For Al3Cu (C2/m), we look for the strain along [100] under uniaxial stress at which the maximum zone-centre phonon frequency without LO shift equals 441 cm⁻¹ within 1 cm⁻¹. Each run uses EAM in LAMMPS. Our calculations admit no settings other than -1.2, 0, +1.2 and +2.4 %.

We start the search at 0 %, which gives 435 cm⁻¹. We are below the target but cannot yet tell which way to move, so we calculate at −1.2 % as well. This gives 427 cm⁻¹. A straight line through the last two runs reaches the target at about +0.9 %. The nearest available setting is +1.2 %, and it gives 441 cm⁻¹. With this value inside the tolerance, the search stops. It takes three runs in all.